**Finding the share of As replaced by P that gives K2NaAlAs2 (Ibam) a target lattice parameter a**

Target: a lattice parameter a of 6.66 Å for K2NaAlAs2 (Ibam), to within 0.01 Å, by varying the share of As replaced by P. Calculations were done with PBE in the unnamed code. We can carry out calculations at 0, 25, 50, 75 and 100 %, and at no other settings.

We started at 0 %, which gives 6.81 Å.
Starting from an extreme setting gave a value above the target. That leaves only the settings on one side, and 25 % comes next, at 6.78 Å.
The result moved towards the target without reaching it. Going further, to 50 %, gives 6.75 Å.
Since the last step did not go far enough, we went on to 75 %. It gives 6.70 Å.
A straight line through the last two runs reaches the target at about 95 %. The nearest available setting is 100 %, which gives 6.66 Å.
This is close enough to 6.66 Å, and the search ends after five runs.

All runs are collected in the following table, in the order in which they were performed.

| share replaced (%) | a (Å) |
|---|---|
| 0 | 6.81 |
| 25 | 6.78 |
| 50 | 6.75 |
| 75 | 6.70 |
| 100 | 6.66 |